### Adjusting the biaxial strain in the (0001) plane to set the volume per atom of GaInCu2O4 (P-3m1)

For GaInCu2O4 (P-3m1), the aim was to find the biaxial strain in the (0001) plane at which the volume per atom came to 12.717 Å³, to within 0.040 Å³. This was done by calculations with PBEsol, using VASP 6.6.1. Only the settings -2.4, -1.2, 0, +1.2 and +2.4 % were open to calculation.

At 0 %, the first calculation yielded 12.301 Å³. The current result was too low. As stretching a crystal usually gives it more volume, the setting was moved to +2.4 %, where the value came out at 12.732 Å³. It fell within the tolerance, so the search stopped at this point. Exactly 12.717 Å³ would have required a setting of about +2.32 %, as interpolated between the runs.